### Crystals that contain gallium screened by elastic constant C12

Aim: to find which of 11 crystals that contain gallium has an elastic constant C12 of 44 GPa, within 3 GPa. The elastic constant C12 is calculated with PBEsol in the unnamed code, one candidate at a time. The table below lists the mean nearest-neighbour distance of each candidate, taken from earlier calculations.

```
candidate	structure	mean nearest-neighbour distance (Å)
TiGa2Ag	P-6m2	2.750
ScGaO3	R32	1.992
AlGa3InP5	R3m	2.371
Ga4C3	R-3m	2.005
Ga4SbAs2P	P3m1	2.444
LaGa2N3	P-3m1	2.246
AlGaIn2Sb4	P-4m2	2.708
GaCuO2	P6_3/mmc	1.878
Ga3As2P	P3m1	2.400
Al2GaB3P6	P3m1	2.093
Sr3TaGa3Si2O14	P321	1.838
```

For crystals that contain gallium, previous results show that the elastic constant C12 is mostly lower where the mean nearest-neighbour distance is larger. The next candidate is chosen with this in mind.

The search starts with AlGaIn2Sb4, which gives 23 GPa. This is too low, so a crystal with a smaller mean nearest-neighbour distance is taken next: Ga4SbAs2P, with 2.444 Å. It gives 45 GPa. The result matches the target of 44 GPa, so this crystal is the one looked for, found after two runs.